The task is to find which of 11 crystals of space group Fd-3m has a minimum direct gap of 2.565 eV, within 0.100 eV. The minimum direct gap is calculated for one candidate at a time, with HSEsol in VASP 6.6.1. The crystal structures had been relaxed with PBEsol before these calculations.

The table below lists the known mean atomic mass of each candidate.

\begin{tabular}{lr}
\hline
candidate & mean atomic mass (u) \\
\hline
TiO2 & 27 \\
Ca2Ta2O7 & 50 \\
GeO2 & 35 \\
CO2 & 15 \\
Sc2Ti2O7 & 27 \\
Ta2Cd2O7 & 64 \\
SnO2 & 50 \\
SiO2 & 20 \\
Ta2Hg2O7 & 80 \\
Yb2Ti2O7 & 50 \\
Ta2Pb2O7 & 81 \\
\hline
\end{tabular}

For crystals of space group Fd-3m, earlier results link mean atomic mass and minimum direct gap. A higher value of one mostly comes with a lower value of the other. The choice of candidates follows this.

The search starts with SiO2. The result is 7.216 eV. The result is too high. So the search turns to a higher mean atomic mass. The choice is Ta2Pb2O7, at 81 u. Its result is 2.590 eV. The result matches the target of 2.565 eV within the tolerance. The search ends with this crystal.